The task in this entry is to find the biaxial strain in the (001) plane at which the band gap of Na12CuAgAu2O8 (Amm2) comes to 1.53 eV, with a tolerance of 0.01 eV. I use PBE in the unnamed code. I can only run calculations at the following settings: -3, -2, -1 and 0 %.

The first run, at 0 %, gives 1.45 eV. I began at an extreme setting, and the value came out too low. That leaves the settings on a single side, and of these I take −1 % next. The result is 1.49 eV. A straight line through the last two runs reaches the target at about −2.0 %. The nearest setting available is −2 %, which gives 1.53 eV. That meets the target: at −2 % the value is 1.53 eV, after three runs in all.

For reference, here are all the runs described so far, in the order they were made.

```
strain (%)	band gap (eV)
0	1.45
-1	1.49
-2	1.53
```